**Finding the strain along [001] under uniaxial stress that gives AlGa4InN6 (Cmmm) a chosen uniaxial stress**

For AlGa4InN6 (Cmmm), we look for the strain along [001] under uniaxial stress at which the uniaxial stress comes to −4.777 GPa, within 0.400 GPa. Each run is a calculation with HISS in the unnamed code. Calculations are available only at the following settings: -1.6, -0.8, +0.8 and +1.6 %.

A first run at +0.8 % yields 2.043 GPa. The value so far is too high. Since more stretching needs more tensile stress, the next setting should lie on the side this indicates, so we try −1.6 %. It gives −4.589 GPa. The search therefore ends after two runs, since the result is within the tolerance.